The goal is a band gap of 2.228 eV for GePbCl6 (P312), with a tolerance of 0.030 eV, and the setting we vary is the share of Ge replaced by Si. Each run is a PBE+D3(BJ) calculation in VASP. Runs exist for 0, 33.3, 66.7 and 100 %. Those are the only settings we can pick from.

Our first setting is 33.3 %, and it gives 2.137 eV. That's under the target, and a single run doesn't show the direction. So we try 0 %, and that gives 2.066 eV. If we draw a straight line through the last two runs, it reaches the target at about 76 %. The nearest setting we can use is 66.7 %, and that gives 2.224 eV. This result is within the tolerance, which ends the search.